We search for the pressure that gives Sr2ScVO6 (P4/mmm) a mean nearest-neighbour distance of 2.098 Å within 0.001 Å. The mean nearest-neighbour distance is calculated with PBE in VASP 6.6.1. Only the settings 0, 2, 4 and 6 GPa are available for calculation.

Starting at 4 GPa, the result is 2.082 Å. The last result was too low. The relevant physical fact is that pressure usually brings the atoms closer together. Accordingly, 0 GPa was chosen next. This run gave 2.098 Å. At 0 GPa, the result of 2.098 Å meets the target. This required two runs.